**Finding the biaxial strain in the (001) plane that gives Rb4GeS4 (P-43m) a wanted minimum direct gap**

Question: at what biaxial strain in the (001) plane is the minimum direct gap of Rb4GeS4 (P-43m) equal to 3.599 eV, within 0.010 eV? Method: HSE06@PBE calculations with GPAW 26.7.0. The structures used here come from an earlier relaxation with PBEsol, a different method. Only the settings -4.5, -3, -1.5 and 0 % are available for runs.

Start with -3 %: the result is 3.518 eV. This is below the target, but one point does not give a direction. A second run at -4.5 % gives 3.596 eV. This is within the tolerance, so the search stops here.